Among 9 crystals of four elements, which reaches a band gap of 0.847 eV to within 0.060 eV? VASP calculations with HSE06, one candidate at a time, will tell.

Earlier calculations give the following mean nearest-neighbour distances for the candidates.

| candidate | structure | mean nearest-neighbour distance (Å) |
|---|---|---|
| AlSiCN | P3m1 | 1.842 |
| Zn2Ge2Sb3P | C2 | 2.474 |
| CuSiPS | R3m | 2.168 |
| MgGa2SiAs4 | I-42m | 2.414 |
| ZnCu2GeS4 | P1 | 2.261 |
| ScAlIn2N4 | Cmmm | 2.183 |
| AlGaIn3P5 | C222_1 | 2.463 |
| LiYbRhSb | F-43m | 2.843 |
| Mg4ZnSnO6 | P-3m1 | 2.147 |

Among crystals of four elements, a larger mean nearest-neighbour distance has mostly gone with a smaller band gap in earlier results, and the search uses this. The calculation for ZnCu2GeS4, the first candidate, yields 1.633 eV. Above the target. Next is MgGa2SiAs4, whose mean nearest-neighbour distance is larger at 2.414 Å, with a result of 1.560 eV. The result is above the target. We move to a larger mean nearest-neighbour distance and take Zn2Ge2Sb3P (2.474 Å), which gives 0.810 eV. The crystal fits the target 0.847 eV. The search is finished.